This search aims to identify, among 11 crystals of three elements, one whose maximum zone-centre phonon frequency without LO shift equals 472.2 cm⁻¹ within 20.0 cm⁻¹. The maximum zone-centre phonon frequency without LO shift of each candidate is computed individually with MACE-MPA-0 in MACE 0.3.16. The table below lists the mean nearest-neighbour distance of each candidate, as obtained in earlier calculations.

```
candidate          mean nearest-neighbour distance (Å)
AuPd5C2 (C2)                                     2.098
HfNb3N4 (I4/mmm)                                 2.223
Al7CoW4 (Imm2)                                   2.612
ZrMo3N4 (P2/m)                                   2.192
Ta3Nb5N8 (P-6m2)                                 2.223
V2WC3 (I4/mmm)                                   2.058
Li2LaAl (Heusler)                                3.012
NbMoB4 (Pmmm)                                    1.998
TiNb2N3 (I4/mmm)                                 2.116
NiCu3Ru2 (P-3m1)                                 2.565
FeNi2Pt (Pmm2)                                   2.548
```

Among crystals of three elements, earlier results indicate that a larger mean nearest-neighbour distance mostly goes with a lower maximum zone-centre phonon frequency without LO shift. The search uses this as a guide. The search starts with ZrMo3N4, for which the calculation gives 586.5 cm⁻¹. As the value is too high, a candidate with a larger mean nearest-neighbour distance is selected, namely FeNi2Pt, with 2.548 Å. Its result is 249.3 cm⁻¹. Since the value falls short of the target, the next candidate should have a smaller mean nearest-neighbour distance. The calculation for HfNb3N4, whose mean nearest-neighbour distance is 2.223 Å, gives 473.7 cm⁻¹. This result, 473.7 cm⁻¹ for HfNb3N4, satisfies the target, and the search concludes.